### Finding the biaxial strain in the (0001) plane that gives InCuSe2 (R-3m) a chosen mean nearest-neighbour distance

For InCuSe2 (R-3m), we look for the biaxial strain in the (0001) plane that gives a mean nearest-neighbour distance of 2.7107 Å, to within 0.0030 Å. Each run is an r2SCAN calculation in the unnamed code. Only the settings -1.5, 0, +1.5 and +3 % are open to calculation, and no values in between can be tried.

At 0 %, the starting point, the result is 2.6915 Å. So far the value is too low. Physics gives a clear hint here: stretching a crystal usually moves its atoms apart. Following that hint, we move to +1.5 % and obtain 2.7093 Å. This meets the tolerance, and no further runs are needed.